Using UPET 0.3.1 with PET-MAD-S 1.6, I determine which of 11 crystals that contain magnesium has a volume per atom of 32.358 Å³, to within 0.800 Å³, by calculating one candidate after another. The table lists the known mean atomic mass of each candidate.

| candidate | mean atomic mass (u) |
|---|---|
| MgHg2Te2Se (P3m1) | 126.61 |
| MgZn2SeS2 (I-4m2) | 49.69 |
| SrMgF4 (Pmn2_1) | 31.32 |
| MgSn2P2 (R-3m) | 64.73 |
| MgZn2Te3 (Cm) | 89.64 |
| Mg2TiSiO6 (R3) | 22.06 |
| MgPbS2 (Pmmn) | 73.91 |
| Mg2Zn3Cd2HgTe8 (Cm) | 105.69 |
| Mg2Zn (antifluorite) | 38.00 |
| Mg4Al3In (R-3m) | 36.62 |
| MgPbF4 (Pmn2_1) | 51.25 |

For crystals that contain magnesium, earlier results show the mean atomic mass and the volume per atom mostly rising together: a higher mean atomic mass, a larger volume per atom. I choose the candidates with this in mind. Run 1: MgPbS2, with a volume per atom of 22.345 Å³. The value is below the target. I move to Mg2Zn3Cd2HgTe8, whose mean atomic mass is higher (105.69 u), and obtain 32.199 Å³. That matches the target of 32.358 Å³ within the tolerance, and I stop after two runs.